One at a time, 11 crystals of two elements are calculated with MACE-MPA-0 in MACE until one gives a shear modulus of 21.4 GPa within 4.0 GPa. Previously calculated values of the volume per atom for all candidates are collected in the table that follows.

```
candidate    structure  volume per atom (Å³)
LaBi3       Cu3Au type                 31.53
Co4Rh           I4/mmm                 11.72
Ga2Ru             Fddd                 14.42
VN           rock salt                  8.43
LaS          rock salt                 25.38
Cu2Pt3           P-3m1                 15.36
NbW4              R-3m                 16.43
CaIn         CsCl type                 28.95
Co11Ru            Pmm2                 11.17
CsBi2      cubic Laves                 39.19
Si5Sn             P3m1                 22.83
```

Within crystals of two elements, previous results link a larger volume per atom mostly to a lower shear modulus. The next candidate is chosen with this in mind.

First in line is VN, with a shear modulus of 94.0 GPa. Since the value is too high, Si5Sn is tried next, having a larger volume per atom of 22.83 Å³. It yields 35.6 GPa. Following a straight line through the last two results points to a volume per atom of roughly 26.33 Å³. The nearest candidate, LaS with 25.38 Å³, gives 39.3 GPa. With LaS, the rule of thumb based on volume per atom fails, and the result moves away from the target. The search continues. Next is CaIn, whose volume per atom of 28.95 Å³ is larger. Its result is 21.4 GPa. This identifies the crystal sought, which concludes the search.